## Share of P replaced by N and the lattice parameter c of TaNbP2 (C2)

Calculations with PBE in VASP 6.6.1 were run to find the share of P replaced by N that brings the lattice parameter c of TaNbP2 (C2) to 6.762 Å, within 0.050 Å. For this search, the permitted settings are 0, 33.3, 66.7, 83.3 and 100 % and no others.

The first run, at 0 %, gives 7.469 Å. Because the opening run already used the outermost setting and came out too high, the search could move in one direction only. The next run used 66.7 %, with the result 6.871 Å. A straight line through the last two runs reaches the target at about 79 %. The nearest available setting is 83.3 %, which gives 6.739 Å. This lies within the tolerance, and the search ends here.